### Searching crystals of space group Cm that contain phosphorus for a target shear modulus

Among 12 crystals of space group Cm that contain phosphorus, we want the one that reaches a shear modulus of 113.74 GPa, within 2.00 GPa. We compute the shear modulus with PET-OMAD-S in UPET 0.3.1, one crystal after another. We know the volume per atom of every candidate from earlier calculations. The table shows them.

| candidate | volume per atom (Å³) |
|---|---|
| Al2InBiP2 | 25.2 |
| Al5AsP4 | 20.9 |
| AlGa2In2P5 | 22.1 |
| TaReWP3 | 14.5 |
| AlIn3SbAsP2 | 26.8 |
| AlGaPN | 15.0 |
| Ga3In3As2P4 | 23.6 |
| Al4AsP3 | 21.0 |
| Ga6Sb5P | 26.9 |
| Nb3AsP2 | 16.1 |
| Ca2As5P | 21.8 |
| In4BP5 | 22.0 |

Earlier results for crystals of space group Cm that contain phosphorus show that those with a larger volume per atom mostly have a lower shear modulus. We use that to pick which candidate to try. The first candidate is AlIn3SbAsP2, which gives 26.13 GPa. That is too low, so we pick a crystal with a smaller volume per atom: TaReWP3, at 14.5 Å³, which gives 112.79 GPa. This crystal meets 113.74 GPa, and we need to look no further.